The question is which of 12 crystals of space group Pm has a Debye temperature of 375.28 K, to within 20.00 K. The Debye temperature is calculated for one candidate at a time with MACE-MPA-0 in MACE. Values of mean nearest-neighbour distance already calculated for the candidates:

| candidate | mean nearest-neighbour distance (Å) |
|---|---|
| Zn6TeSe3S2 | 2.43 |
| CoPd3Si4 | 2.37 |
| Ni3PtSi2Ge2 | 2.35 |
| Ga7InAs8 | 2.50 |
| NiPt5SiGe2 | 2.43 |
| Mg2ZnCdS4 | 2.43 |
| YSc4InN6 | 2.26 |
| CoNi2IrGe4 | 2.39 |
| Sc4GaInN6 | 2.20 |
| YBiH2O4 | 1.65 |
| BaZrAl4SiGe3 | 2.61 |
| Sc2AlGaCd2O8 | 2.01 |

The choice is steered by earlier results for crystals of space group Pm, in which mean nearest-neighbour distance and Debye temperature mostly move in opposite directions, a larger mean nearest-neighbour distance going with a lower Debye temperature.

1. The calculation for CoNi2IrGe4, the first candidate, gives 340.91 K.
2. Since that is too low, Ni3PtSi2Ge2 is run next for its smaller mean nearest-neighbour distance (2.35 Å). It gives 377.55 K.

That matches the target of 375.28 K. Search closed after two runs.